## Screening of crystals of space group I4/mmm for a target density of states near the Fermi level

Among 14 crystals of space group I4/mmm, one with a density of states near the Fermi level of 0.736 states/eV per atom, within 0.020 states/eV per atom, is to be found. Candidates are calculated one at a time with MS2 in VASP.

Earlier calculations give the following values of volume per atom for the candidates.

\begin{tabular}{lr}
\hline
candidate & volume per atom (Å³) \\
\hline
ThRu2Ge2 & 17.890 \\
BaFe2As2 & 19.017 \\
SrRh2P2 & 18.300 \\
SrPd2Sb2 & 23.274 \\
Cu & 11.171 \\
WSi2 & 13.323 \\
CaLi2 & 27.261 \\
ThRu2Si2 & 16.891 \\
As2SeO2 & 13.970 \\
ThGa2Ru2 & 17.732 \\
WAs2 & 17.754 \\
NbAl3 & 15.779 \\
AlTc2 & 13.757 \\
AlRe2 & 14.050 \\
\hline
\end{tabular}

Earlier results for crystals of space group I4/mmm show that those with a larger volume per atom mostly have a higher density of states near the Fermi level. This was used to guide the choice.

For BaFe2As2, taken first, the density of states near the Fermi level is 0.645 states/eV per atom. Below target, so the next candidate has a larger volume per atom: SrPd2Sb2 at 23.274 Å³, giving 0.362 states/eV per atom. The result for SrPd2Sb2 moved away from the target, against the rule of thumb. So the volume per atom is not all that counts. The search continues. Since the last value falls short of the target, a candidate with a larger volume per atom is chosen. CaLi2 (27.261 Å³) gives 0.736 states/eV per atom. This crystal matches the target, so the search is stopped. Total: three runs.